To find the strain along [001] under uniaxial stress for which the band gap of HfTiO4 (P2/c) equals 3.09 eV within 0.01 eV, we run a series of PBE calculations in GPAW 26.7.0. We can run calculations at -1, -0.5, 0, +0.5 and +1 %, and at no other settings.

At -0.5 %, the starting point, the result is 3.16 eV. The result lies above the target. To learn which way to go, we add a run at +0.5 %, which gives 3.11 eV. A linear estimate through the two most recent results points to about +0.90 %. At +1 %, the nearest setting available, we get 3.09 eV. This is close enough to the target of 3.09 eV, within the tolerance, and the search ends after three runs.